Among 11 crystals of three elements, we looked for one with a transverse speed of sound of 3.94 km/s, within 0.10 km/s. The transverse speed of sound was calculated with PET-MAD-S 1.6 in UPET 0.3.1, candidate by candidate.

Each candidate had a volume per atom from previous calculations. These values are listed below.

```
candidate  structure  volume per atom (Å³)
Ga5SbAs6        P31m                  24.7
MoSiC2           R3m                  11.5
InCuO2          R-3m                  13.7
YSc2N3         P-3m1                  12.4
YIn4N5          R-3m                  12.9
Hf3Si3N8        R-3m                  10.7
Ca4TeSe3       Pm-3m                  27.8
TaSF2         P4/mmm                  19.3
Zr5NbN6         C2/m                  12.0
ScTi2N3         Immm                  10.1
VInC2            R3m                  13.9
```

We relied on a trend seen in crystals of three elements. Where the volume per atom was larger, the transverse speed of sound was mostly lower. The next candidate was picked on that basis.

A first calculation on Ga5SbAs6 gave a transverse speed of sound of 1.61 km/s. Below the target. A crystal with a smaller volume per atom was needed. We took InCuO2 (13.7 Å³), which gave 2.39 km/s. The value fell short, so we moved to a smaller volume per atom. ScTi2N3, at 10.1 Å³, gave 5.70 km/s. We drew a straight line through the last two results. It reached the target at a volume per atom of about 12.0 Å³. The closest remaining candidate was Zr5NbN6 (12.0 Å³). It gave 3.97 km/s. The crystal matched the target. We stopped here.